### Share of Mo replaced by W required for a target mean nearest-neighbour distance in ZrMo2N3 (Cmc2_1)

The aim is to find the share of Mo replaced by W at which ZrMo2N3 (Cmc2_1) has a mean nearest-neighbour distance of 2.1840 Å, to within 0.0008 Å. Calculations were performed with PET-MAD-S 1.6 using UPET 0.3.1. Results exist for the settings 0, 25, 50, 75 and 100 % only. Intermediate settings were not computed.

The first run, at 25 %, gives 2.1758 Å. This is below the target. Since one run does not show which direction to take, a second run is made at 75 %, giving 2.1862 Å. Since the target falls between the values at 25 % and 75 %, 50 % is chosen next, yielding 2.1820 Å. Between the adjacent settings 50 % and 75 % the result passes 2.1840 Å, but neither setting gives a value within the tolerance. The best available is 50 %, which gives 2.1820 Å. Interpolating linearly between the two suggests that the target would be reached near 62 %.